**Locating a prescribed band gap among crystals of space group P3m1**

The aim of this search is to find which of 8 crystals of space group P3m1 has a band gap of 3.667 eV, within 0.200 eV. The band gap is calculated for one candidate at a time with revTPSS in VASP. All calculations start from structures that had previously been relaxed with LDA. The search can draw on the mean atomic mass, which is known for each candidate and listed below.

```
candidate  mean atomic mass (u)
GeSn6C5                   70.41
NbW2C2N                   83.10
Ge2Sn3C                   85.57
Ge2Pb3C                  129.81
Si3GeO8                   23.74
ZnCdSeS                   72.21
GaAlAs2                   61.64
HfSi3O8                   32.56
```

Within crystals of space group P3m1, earlier results suggest that the band gap is mostly smaller where the mean atomic mass is higher. The candidates are chosen with this in mind.

The search started from ZnCdSeS, for which the calculated band gap is 0.939 eV.

The result lies below the target. Accordingly, HfSi3O8 was selected, whose mean atomic mass of 32.56 u is lower. Its calculation yielded 4.944 eV.

Because the result is too high, a candidate with a higher mean atomic mass followed, namely GaAlAs2 with 61.64 u. The calculated value is 1.017 eV.

The search is complete, and it has not produced a match. Taking the results to date and the guiding rule into account, the mean atomic mass of the wanted crystal should be between 32.56 u and 61.64 u. The untried candidates do not include any with a value in that interval. The closest result obtained was 4.944 eV, for HfSi3O8.